Which of the crystals of three elements has the wanted maximum zone-centre phonon frequency without LO shift?

Task: among 9 crystals of three elements, find one with a maximum zone-centre phonon frequency without LO shift of 428.76 cm⁻¹, within 20.00 cm⁻¹. Each candidate is calculated separately with PBEsol in the unnamed code.

Before starting, look at the mean nearest-neighbour distance of the candidates, which earlier calculations provide:

```json
[
  {"candidate": "ThZr2O6 (C2/m)", "mean nearest-neighbour distance (Å)": 2.061},
  {"candidate": "SrAlGe (P-6m2)", "mean nearest-neighbour distance (Å)": 2.783},
  {"candidate": "Hg2SnS3 (P-3m1)", "mean nearest-neighbour distance (Å)": 2.752},
  {"candidate": "SiGeSn2 (R3m)", "mean nearest-neighbour distance (Å)": 2.579},
  {"candidate": "ScAlAu (P6_3mc)", "mean nearest-neighbour distance (Å)": 2.690},
  {"candidate": "Ti5Te2Se2 (C2/m)", "mean nearest-neighbour distance (Å)": 2.616},
  {"candidate": "KInSe2 (R-3m)", "mean nearest-neighbour distance (Å)": 2.899},
  {"candidate": "Al4SbP3 (Cm)", "mean nearest-neighbour distance (Å)": 2.397},
  {"candidate": "VPbO3 (P4mm)", "mean nearest-neighbour distance (Å)": 1.929}
]
```

For crystals of three elements, the mean nearest-neighbour distance and the maximum zone-centre phonon frequency without LO shift mostly move in opposite directions in earlier results, with a larger mean nearest-neighbour distance going with a lower maximum zone-centre phonon frequency without LO shift. The choice below follows this. The search begins with VPbO3, whose maximum zone-centre phonon frequency without LO shift is 822.69 cm⁻¹. With the value above the target, SiGeSn2 is chosen for its larger mean nearest-neighbour distance of 2.579 Å. It yields 322.69 cm⁻¹. A straight line through the last two results puts the target at a mean nearest-neighbour distance of about 2.441 Å. Among the candidates left, Al4SbP3 comes nearest (2.397 Å), and it gives 432.49 cm⁻¹. That is within the tolerance, so this crystal is the answer, found after three runs.